## Band gap of Se (P3_221) as a function of share of Se replaced by S

Calculations with revPBE+D3(BJ) in VASP are used to find the share of Se replaced by S at which the band gap of Se (P3_221) comes to 0.55 eV, allowing a deviation of 0.10 eV. It should be understood that results can be obtained solely at 0, 33.3, 66.7 and 100 %.

The first run, at 100 %, gives 1.63 eV. The search began at a setting at the edge of the range, where the value proved too high. This leaves settings on a single side, of which 66.7 % comes next. Its result is 1.25 eV. A straight line through the last two runs reaches the target at about 5 %. The nearest available setting is 0 %, which gives 0.33 eV. The target lies between the results at 0 % and 66.7 %, so the next run is at 33.3 %, between the two. It gives 0.83 eV. For the neighbouring settings 0 % and 33.3 %, the results lie on either side of the target of 0.55 eV. Neither is close enough to it. A linear estimate puts the target at about 15 %, and the closest of the available settings is 0 %, which gives 0.33 eV.